Target: a volume per atom of 15.51 Å³ for CdHg3O4 (Pm), within 0.02 Å³. Setting varied: biaxial strain in the (010) plane. Method: optB86b-vdW in VASP. Values are available at -2, -1, 0, +1 and +2 %. Other settings have no entries.

The search begins at 0 %, with a result of 15.64 Å³. The current value is too high. The next setting is −2 %, because stretching a crystal usually gives it more volume. The result is 15.39 Å³.

Drawing a straight line through the last two results puts the target near −1.0 %. The closest setting we can use is −1 %. The result is 15.51 Å³. This is close enough to 15.51 Å³. The search is complete.